The pressure is sought at which the volume per atom of ZnFeCoSi (F-43m) reaches 11.523 Å³, within 0.030 Å³. This is answered by calculations with SCAN in VASP. No settings other than 0, 3, 6 and 9 GPa can be used for the runs.

The starting point is 0 GPa. There, 11.707 Å³ is found. The present value is too high. The side to search is set by a known relation: pressure lowers the volume per atom. Accordingly 6 GPa is used. It yields 11.310 Å³. The target is placed at about 2.8 GPa by a straight line through the last two runs. The run at 3 GPa, the nearest setting, gives 11.508 Å³. The tolerance is met, so no further runs are needed.